### Search for a given volume per atom in crystals of space group P-4m2 that contain tellurium

Which of 9 crystals of space group P-4m2 that contain tellurium reaches a volume per atom of 41.700 Å³, within 0.400 Å³? HSE06 calculations in VASP 6.6.1 test one candidate at a time. The mean atomic mass of each candidate is already known:

| candidate | mean atomic mass (u) |
|---|---|
| In3CuP2Te2 | 90.64 |
| HgPbTe2 | 165.75 |
| Ga3CuAs2Te2 | 84.72 |
| MgCdTe2 | 97.98 |
| AlAgTe2 | 97.51 |
| In3AuP2Te2 | 107.32 |
| Al3CuAs2Te2 | 68.69 |
| MnCdTe2 | 105.64 |
| AlCuTe2 | 86.43 |

Earlier results for crystals of space group P-4m2 that contain tellurium show that a higher mean atomic mass mostly goes with a larger volume per atom, which guides the choice.

First candidate: MnCdTe2, with a volume per atom of 34.045 Å³.

Since the result falls short of the target, the next candidate is chosen with a higher mean atomic mass. This is HgPbTe2, with a mean atomic mass of 165.75 u, and its calculation yields 41.606 Å³.

The result meets the target of 41.700 Å³, which ends the search with this crystal.